At which biaxial strain in the (001) plane does the density of Ti2AlGa (P4/mmm) come to 4.93 g/cm³, within 0.01 g/cm³? We answer this with PBE calculations in VASP. We can run the calculation at 0, +0.75, +1.5 and +2.25 %, and at no other setting.

First run: at 0 %, the value is 5.00 g/cm³.

The value so far is too high. We know that stretching a crystal usually lowers its density. The next setting is therefore +1.5 %. It gives 4.93 g/cm³. This matches the target of 4.93 g/cm³ within the tolerance. The search ends after two runs.